We sought to identify which of 9 films that contain phosphorus has an electron affinity of 3.873 eV, to within 0.030 eV, by calculating the electron affinity of one candidate at a time with rSCAN in GPAW. The crystal structures used in these calculations had previously been relaxed with PBEsol.

Prior calculations have established the band gap of all the candidates, and we summarise them as follows.

```
candidate         crystal structure    film  band gap (eV)
Ga4Sb2AsP(010)                   Cm   8.3 Å            1.1
Al4AsP3(010)                     Cm   3.9 Å            2.5
AlGa2AsP2(11-20)               P3m1   7.8 Å            1.5
GaInP2(11-20)                   R3m   8.0 Å            1.6
AlGaInP3(11-20)                P3m1   7.9 Å            1.6
AlP(110)                zinc blende   9.7 Å            1.3
GaP(11-20)                 wurtzite   3.8 Å            2.2
BP(10-10)                  wurtzite  11.0 Å            0.7
Al2GaAsP2(010)                 Imm2  17.6 Å            1.3
```

The selection relied on a trend seen in earlier results for films that contain phosphorus, in which a larger band gap usually accompanies a smaller electron affinity.

The search started with Ga4Sb2AsP(010), yielding 4.054 eV.

The result lies above the target. The next candidate, AlGa2AsP2(11-20), has a larger band gap (1.5 eV) and gave 4.234 eV.

Contrary to the rule of thumb, the value for AlGa2AsP2(11-20) lies further from the target, so the band gap is not all that matters. The search was continued. With the result above the target, the search moved to Al4AsP3(010), whose band gap is larger at 2.5 eV, and obtained 3.772 eV.

Joining the last two results by a straight line gives a band gap of approximately 2.3 eV for the target. The candidate nearest to this, GaP(11-20) (2.2 eV), returned 3.861 eV.

This crystal thus satisfies the target of 3.873 eV and concludes the search.